We want the share of Sb replaced by P at which the formation energy of Al3Ga2Sb3As2 (Cm) comes to -0.3128 eV/atom, give or take 0.0100 eV/atom. Calculations with PBE in ABINIT should tell us. The settings available for runs are 0, 33.3, 66.7 and 100 %, and only those.

Our first run is at 0 %. It comes out at -0.2455 eV/atom.

Run one was already at the end of the range, and the value was too high. That leaves one direction to go, so the next run used 33.3 %. Result: -0.3073 eV/atom.

Good enough: it is inside the tolerance band around -0.3128 eV/atom, so no further runs are needed.